Our goal is a bulk modulus of 52.95 GPa, within 4.00 GPa, and the candidates are 10 crystals of space group Aem2. Each is calculated separately with MACE-MPA-0 using MACE 0.3.16. Before the search begins, it helps to recall the mean nearest-neighbour distance of each candidate, which earlier calculations have already provided. These values are given in the following table.

| candidate | mean nearest-neighbour distance (Å) |
|---|---|
| CuInS2 | 2.361 |
| WMoSi2Ge2 | 2.618 |
| MgAg2SiS4 | 2.282 |
| ZnAg2SnS4 | 2.415 |
| Mg2ZnHgTe3Se | 2.672 |
| ZnCu2GeTe4 | 2.612 |
| ZnCdSn2Sb4 | 2.724 |
| CsErSe3S | 2.666 |
| Mg2SiSnN4 | 1.877 |
| AlInAg2Se4 | 2.491 |

Among crystals of space group Aem2, a larger mean nearest-neighbour distance has mostly gone together with a lower bulk modulus in earlier results, and the search uses this to decide which candidate to try.

Taking CuInS2 first, we obtain 59.07 GPa. Being above the target, the result points toward a larger mean nearest-neighbour distance, so we calculate ZnAg2SnS4 (2.415 Å) and find 50.38 GPa. This crystal is therefore the one the search was looking for.